Which of 9 bismuth-doped crystals that contain oxygen has a substitution energy of 7.0 eV, within 0.2 eV? To answer this, the substitution energy of one candidate after another is calculated with LDA in VASP. Earlier calculations provide the change in volume per atom for every candidate. These values are collected in the following table.

```
candidate  crystal structure                      defect  change in volume (%)
Cu4SeO                 P-43m  Bi-doped, cell of 24 atoms                 -0.50
SiGeSn2O8               C2/m  Bi-doped, cell of 36 atoms                  2.38
MgZn3O4                 P3m1  Bi-doped, cell of 32 atoms                  4.53
Hf2SiSnO8              I-4m2  Bi-doped, cell of 48 atoms                  1.31
PbO                   P6_3mc  Bi-doped, cell of 32 atoms                 -0.48
SnO2                I4_1/amd  Bi-doped, cell of 30 atoms                  2.73
Ag2SiTeO6                 R3  Bi-doped, cell of 40 atoms                  2.91
MgGa2O4               spinel  Bi-doped, cell of 28 atoms                  6.55
GeSn3O8                 Immm  Bi-doped, cell of 24 atoms                  3.29
```

Previous work on bismuth-doped crystals that contain oxygen indicates that a larger change in volume per atom usually accompanies a higher substitution energy. This relation helps decide which candidate to try next. The search starts with Bi-doped Ag2SiTeO6. Its calculated substitution energy is 5.9 eV. Since the last result is too low, Bi-doped MgZn3O4 is chosen next for its larger change in volume per atom of 4.53 %. The calculation gives 5.8 eV. The result for Bi-doped MgZn3O4 moved away from the target, contrary to the rule of thumb, so the change in volume per atom is evidently not all that counts. The search continues. To raise the value toward the target, we move to a larger change in volume per atom with Bi-doped MgGa2O4, whose change in volume per atom is 6.55 %. Its result is 7.0 eV. This is the crystal the search was looking for, so no further candidates need to be checked.